## The density of crystals that contain sulfur: looking for a match

Which of 9 crystals that contain sulfur has a density of 4.5 g/cm³, within 0.2 g/cm³? We calculate the density with optB88-vdW in SIESTA, one candidate at a time. We already know the mean atomic mass of all candidates, as the following table shows.

| candidate | structure | mean atomic mass (u) |
|---|---|---|
| LiScS2 | R-3m | 29 |
| ZrS | P4/nmm | 62 |
| NaBiS2 | R-3m | 74 |
| Mg6Se5S | R3 | 48 |
| PdPtS2 | R3m | 91 |
| Sn4Se3S | Pmm2 | 93 |
| Mg4Se3S | Pm-3m | 46 |
| Bi4TeSe2S3 | P2/m | 122 |
| In2S3 | R-3m | 65 |

Earlier results for crystals that contain sulfur show that those with a higher mean atomic mass mostly have a higher density as well. We use this to guide the choice among the candidates.

Our first calculation is for Mg6Se5S, with a result of 3.0 g/cm³.

Too low. The next candidate should have a higher mean atomic mass, so we pick NaBiS2, with 74 u, and get 5.0 g/cm³.

Joining the last two results with a straight line points to a mean atomic mass of about 68 u. Among the remaining crystals, In2S3 is closest with 65 u. It yields 4.6 g/cm³.

This is the crystal that meets the target, found after three runs.